Runs with PBE in GPAW are used to find the biaxial strain in the (001) plane at which Pb6Te5O (C2/m) reaches an in-plane stress of 0.85 GPa. A deviation of up to 0.10 GPa is accepted. We can run at -2.4, -1.2, +1.2 and +2.4 %. No other settings are possible.

The first run, at −1.2 %, gives −0.56 GPa.

The value so far is too low. We know that more stretching needs more tensile stress. This points to +1.2 % as the next setting. It gives 0.45 GPa.

Drawing a straight line through the last two results gives about +2.2 %. The nearest setting we can use is +2.4 %. There the value is 0.79 GPa.

That is within the tolerance. The search ends at +2.4 %, with 0.79 GPa, after three runs.